Using PBEsol in VASP 6.6.1, I searched for the biaxial strain in the (100) plane at which Si5SnC6 (C2) has a mean nearest-neighbour distance of 1.9159 Å, with a tolerance of 0.0008 Å. Because the available runs cover just 0, +0.8, +1.6 and +2.4 %, the question can only be answered to the resolution of these settings.

Starting at 0 % gives a value of 1.9045 Å.

It is known that stretching a crystal usually moves its atoms apart. As the result up to this point was too low, this pointed towards +0.8 %, which gave 1.9107 Å.

The last two runs, joined by a straight line, point to about +1.47 %. At +1.6 %, the closest setting to that, the value is 1.9161 Å.

Since this is within the tolerance, the search stopped at this point, having taken three runs.